# Search over biaxial strain in the (010) plane for a given in-plane stress of CuSe2O5 (C2/c)

This part of the data set records a search for the biaxial strain in the (010) plane that brings the in-plane stress of CuSe2O5 (C2/c) to -0.295 GPa, to within 0.050 GPa, using calculations with SevenNet-0+D3(BJ) in SevenNet. The settings available for runs are -1.5, -0.75, +0.75 and +1.5 %, and each run uses exactly one of them.

The initial run is made at -1.5 % and gives -0.581 GPa. The value so far was too low, and since more stretching needs more tensile stress, the search moved to +0.75 %, which gave 0.240 GPa. From a straight line through the previous two points, the target should lie at about -0.72 %. The run at -0.75 %, the closest setting available, returns -0.279 GPa. With this the search was complete, since the result is within the tolerance.